Calculations with PBE in ABINIT are used to find the thickness of a film with (11-20) faces at which the electron affinity of AlH3 (R-3c) matches 3.40 eV, with a tolerance of 0.07 eV. Runs were possible at 4.5, 6.7, 9 and 11.2 Å only, and the discussion below is confined to these settings.

The first calculation, at 9 Å, gives 4.63 eV. This value is above the target, and a single run does not reveal in which direction the setting should change. A second calculation is therefore made at 6.7 Å, giving 4.24 eV. The last step moved the value in the right direction but not far enough. The next calculation is therefore made further on, at 4.5 Å, and gives 3.39 eV. This lies within the tolerance, and the search therefore ends after three runs.

The runs described above are collected in the table below, in the order in which they were carried out.

| thickness (Å) | electron affinity (eV) |
|---|---|
| 9 | 4.63 |
| 6.7 | 4.24 |
| 4.5 | 3.39 |